Screening of crystals that contain germanium for a target minimum direct gap

A minimum direct gap of 1.839 eV, to within 0.060 eV, is sought among 11 crystals that contain germanium. One candidate at a time is calculated with rSCAN in VASP. Structural relaxation was carried out in advance with rev-vdW-DF2. For each candidate, the mean atomic mass is available in advance, as shown below.

| candidate | structure | mean atomic mass (u) |
|---|---|---|
| GeSn7O8 | Cm | 64 |
| GeSb2Te2Se2 | R3m | 104 |
| Ge2Bi2Te5 | R3m | 133 |
| GePbO2 | P4/nmm | 78 |
| GeSb2Te2S2 | R3m | 91 |
| MgGeO2 | P4/nmm | 32 |
| GeBiSbSe4 | R3m | 103 |
| GeBiSbTe4 | R3m | 131 |
| Ge7SnSe6S2 | Pm | 73 |
| AlGe2SbSe5 | P3m1 | 77 |
| GeSb2Se4 | R3m | 90 |

Earlier results for crystals that contain germanium show that a higher mean atomic mass mostly goes with a smaller minimum direct gap. This is used to guide the choice of candidates.

The search is begun with Ge2Bi2Te5, for which 0.400 eV is obtained. Since the result is too low, a lower mean atomic mass is required. The candidate GePbO2 (78 u) gives 1.889 eV. The target, 1.839 eV, is met by this crystal, which is therefore the one sought.